Which of 14 crystals that contain selenium has a density of 5.45 g/cm³, within 0.20 g/cm³? The density is calculated for one candidate at a time with PBE in the unnamed code. Already available for all candidates is the mean atomic mass, listed here.

| candidate | mean atomic mass (u) |
|---|---|
| Zr3W4Se (P4/mmm) | 136.0 |
| Cd2Se (P4/nmm) | 101.3 |
| TlSe2 (R3m) | 120.8 |
| SiSeF2 (P4/mmm) | 36.3 |
| Mg3CdSe4 (P4/mmm) | 62.7 |
| Pb2Se (F-43m) | 164.5 |
| Sc2Si2Se (I4/mmm) | 45.0 |
| ZrHfSe3 (R-3) | 101.3 |
| InSe3 (Cu3Au type) | 87.9 |
| Sn4SeS3 (P4/mmm) | 81.2 |
| SbSe5 (R-3m) | 86.1 |
| ZnCd5Se6 (P-4m2) | 91.8 |
| Mg7Se (P-6m2) | 31.1 |
| Sn3SeS2 (P-3m1) | 83.2 |

Earlier results for crystals that contain selenium show that those with a higher mean atomic mass mostly also have a higher density. This guides the choice of candidates.

First comes SbSe5, whose density comes out as 4.87 g/cm³. The next candidate, ZnCd5Se6, has a higher mean atomic mass (91.8 u), as the last result was too low. It gives 5.32 g/cm³. With this crystal found, the search is complete after two runs.